The lattice parameter a of AlGa3P4 (P-43m) as a function of share of P replaced by As

Using PBEsol in VASP, we search for the share of P replaced by As at which AlGa3P4 (P-43m) has a lattice parameter a of 5.610 Å, to within 0.010 Å. Calculations are available only at 0, 25, 50, 75 and 100 %.

At 100 %, the first calculation yields 5.667 Å. Because the first run, at the end of the range, produced a value above the target, the search continued on the only side left. The run at 50 % gave 5.555 Å.

From the last two runs, a linear estimate puts the target at about 75 %. The closest available setting is 75 %, which gives 5.610 Å. With 5.610 Å at 75 %, the target is met after three runs.